Task: find the biaxial strain in the (0001) plane at which C (R-3m) has a mean nearest-neighbour distance of 1.376 Å ± 0.002 Å, using r2SCAN+rVV10 in VASP. Runs can be done only at -3, -2, -1 and 0 %.

At 0 %, the first result is 1.419 Å. The value so far is too high. Since stretching a crystal usually moves its atoms apart, the next setting is -1 %, which gives 1.404 Å. The linear estimate from the last two runs is about -2.9 %, so the next run is at -3 %, the closest available setting: 1.376 Å. The result is close enough to 1.376 Å, and the search ends here.